A search was made for the strain along [0001] under uniaxial stress that brought the volume per atom of SiC (R3m) to 10.349 Å³, within 0.008 Å³, using calculations with PBEsol in VASP. Only the settings -1, -0.5, 0, +0.5 and +1 % were accessible to the calculations.

The search began at -1 %, where the result was 10.268 Å³. The current value was too low, and because stretching a crystal usually gives it more volume, the search turned to the side this implied. At 0 % the result was 10.352 Å³. As this was within the tolerance, the search stopped at that point.